Effective electron mass across crystals of space group Cm: searching for a target value

We have 8 crystals of space group Cm and want the one whose effective electron mass is 0.317 mₑ, give or take 0.010 mₑ. Each candidate is calculated separately with LDA in VASP 6.6.1. Before these calculations, the structures had been relaxed with a different method, r2SCAN. Earlier calculations give the following minimum direct gaps for the candidates:

\begin{tabular}{lr}
\hline
candidate & minimum direct gap (eV) \\
\hline
Y2SiGeO7 & 4.34 \\
CaMg2ZnCd2O6 & 1.25 \\
YGaIn4N6 & 0.65 \\
CaMg2ZnCd2Se6 & 1.30 \\
BaSrAs2O6 & 1.86 \\
CaMg2ZnCd2S6 & 1.90 \\
Zn3HgSe2S2 & 0.30 \\
BaSrSb2O6 & 1.76 \\
\hline
\end{tabular}

Looking at earlier results for crystals of space group Cm, the ones with a larger minimum direct gap mostly show a larger effective electron mass, so the minimum direct gap serves as a guide in the choice.

1. First up is CaMg2ZnCd2O6, with an effective electron mass of 0.247 mₑ.
2. That is too low, so the next candidate should have a larger minimum direct gap: BaSrAs2O6, with 1.86 eV. It gives 0.368 mₑ.
3. A linear estimate from the last two results suggests a minimum direct gap of about 1.60 eV. Among those left, BaSrSb2O6 is closest with 1.76 eV. Its result is 0.313 mₑ.

So this crystal is the one, found after three runs.